## Matching a chosen minimum direct gap within a set of crystals that contain cadmium

Which of these 11 crystals that contain cadmium reaches a minimum direct gap of 1.24 eV, to within 0.08 eV? To find out, we run r2SCAN calculations in VASP, one crystal after another. We started from structures that had been relaxed with PBEsol. The following table gives the mean atomic mass of each candidate, known before the search starts.

```
candidate          mean atomic mass (u)
Mg5Cd3S8 (P222)                      45
Cd3TeO6 (P2_1/c)                     56
CdSnPb3S5 (I4mm)                    101
CdSO4 (Cmcm)                         35
Zn3CdTe3Se (Pmm2)                    96
Mg2CdO3 (C2/m)                       35
SrCdSn2O6 (R3)                       53
CdGeP2 (I-42d)                       62
CdTiO3 (Imma)                        42
Cd5TeS4 (I-4m2)                      82
MgCd4Se5 (I-4m2)                     87
```

In earlier results for crystals that contain cadmium, the minimum direct gap was mostly smaller where the mean atomic mass was higher. We use that to pick the next candidate.

We start with Mg2CdO3, which gives 3.00 eV. The result is above the target. Next is Cd5TeS4, whose mean atomic mass is higher at 82 u, and it comes out at 1.00 eV. Too low, so we pick a candidate with a lower mean atomic mass. CdGeP2 has 62 u and gives 1.29 eV. Since the value is within the tolerance, this is the crystal the search was meant to find.